# Exercise: setting the band gap of YAl2GaN4 (C2/m) by changing the strain along [100] under uniaxial stress

Here the task is to tune the strain along [100] under uniaxial stress until the band gap of YAl2GaN4 (C2/m) is 1.66 eV, within 0.01 eV. The runs are done with LDA in CP2K. You can only run the calculation at the following settings: -1, -0.5, 0, +0.5 and +1 %.

Our first run is at 0 %. The result is 1.72 eV.

That is too high. One run does not show which way to go, so the second run is at +1 %. It gives 1.67 eV.

This is within the tolerance, so the search ends here.